Among 13 crystals that contain cadmium, a crystal with a shear modulus of 14 GPa is sought, within a tolerance of 1 GPa. Each candidate is calculated in turn, with PET-MAD-S 1.6 in UPET.

For each candidate, the volume per atom is available from earlier work and is summarised here.

| candidate | structure | volume per atom (Å³) |
|---|---|---|
| Cd4BiAsCl2 | P3m1 | 31.8 |
| MgCdSe2 | P-6m2 | 26.1 |
| CdPd2 | cubic Laves | 17.2 |
| Mg2CdAg3 | P-3m1 | 18.2 |
| Cd6Te2Se3S | C2/m | 24.4 |
| MgCd3SeS3 | Pm | 25.5 |
| Mg10TlCd | C2 | 22.4 |
| CdAuSn2 | P-3m1 | 25.1 |
| Mg4Cd5HgTe10 | C222 | 34.6 |
| BaSr2CdSiGe4 | Cm | 26.0 |
| Mg5Cd3S8 | P-42m | 23.6 |
| K2ZnCdBi2 | P-6m2 | 34.7 |
| Mg3CdO4 | Pm-3m | 10.6 |

In earlier work on crystals that contain cadmium, crystals with a larger volume per atom have mostly shown a lower shear modulus. The next candidate is chosen with this in mind.

1. First, Mg4Cd5HgTe10 was calculated, giving 11 GPa.
2. The value lies below the target. The next calculation was for Cd4BiAsCl2, which has a smaller volume per atom (31.8 Å³), and the result was 5 GPa.
3. The result for Cd4BiAsCl2 moved away from the target, contrary to the rule of thumb. The volume per atom is evidently not the sole factor. The search continues. As the value is too low, the search moved to a smaller volume per atom, choosing MgCdSe2 (26.1 Å³). The calculation gave 15 GPa.

The result matches the target of 14 GPa, so this is the crystal that was looked for. The search took three runs.